Calculations with PBEsol in CP2K 2026.2 are used to find which of 15 single layers reaches a maximum atomic spin moment of 2.4 μB, within 0.2 μB. We go through the candidates one by one. Earlier calculations give the mean nearest-neighbour distance of each candidate. The table below lists these values.

\begin{tabular}{lr}
\hline
candidate & mean nearest-neighbour distance (Å) \\
\hline
VSeS & 2.3840 \\
FeRuSeC & 2.1166 \\
MnPS3 & 2.1489 \\
CuF2 & 1.9204 \\
MnPSe3 & 2.3205 \\
MnAsS3 & 2.3278 \\
V2SeS3 & 2.3606 \\
Mn2P2SeS5 & 2.1640 \\
VS2 & 2.3306 \\
FeRuTeC & 2.1829 \\
VWSe4 & 2.4980 \\
MnPSeS2 & 2.1830 \\
VPtSn2S8 & 2.3953 \\
ReSeS & 2.4356 \\
CrClO & 2.0826 \\
\hline
\end{tabular}

A trend from earlier results guides the choice. Among single layers, those whose mean nearest-neighbour distance is larger mostly have a maximum atomic spin moment that is smaller.

1. The first candidate is CrClO, which gives 3.1 μB.
2. We are above the target, so the next crystal should have a larger mean nearest-neighbour distance. MnPS3 fits, with 2.1489 Å, and gives 4.6 μB.
3. The rule of thumb fails for MnPS3. Its result lies further from the target, so the mean nearest-neighbour distance does not tell the whole story. We go on. We are above the target, so the next crystal should have a larger mean nearest-neighbour distance. V2SeS3 fits, with 2.3606 Å, and gives 0.9 μB.
4. Following the straight line through the last two results leads to a mean nearest-neighbour distance near 2.2748 Å. The best match left is MnPSe3, at 2.3205 Å. Its value is 4.4 μB.
5. The last two results define a straight line. It reaches the target at a mean nearest-neighbour distance of roughly 2.3434 Å, so we take VS2, with 2.3306 Å. The result is 1.0 μB.
6. The value is below the target. We therefore choose MnAsS3, which has a smaller mean nearest-neighbour distance of 2.3278 Å, and obtain 2.5 μB.

This is within the tolerance of the target, so this crystal is the one we were looking for.